### Target mean nearest-neighbour distance of TaNbP2 (Cm): scan over share of P replaced by As

Calculations with PET-OMat-S in UPET were run for TaNbP2 (Cm) to find the share of P replaced by As giving a mean nearest-neighbour distance of 2.547 Å, within 0.003 Å. Runs could be carried out only at 0, 16.7, 50, 83.3 and 100 %.

The first run, at 83.3 %, gave 2.600 Å.
Because the value was too high and one run could not tell the direction, the next run was placed at 100 %. It gave 2.628 Å.
From the last two runs, a linear estimate placed the target near 52 %. We used the closest available setting, 50 %, and obtained 2.566 Å.
The last step went the right way but not far enough, so the next run was made further on, at 16.7 %. It gave 2.546 Å.
With this result inside the tolerance, the search was complete after four runs.
An interpolation between the runs gave about 18.4 % as the setting for exactly 2.547 Å.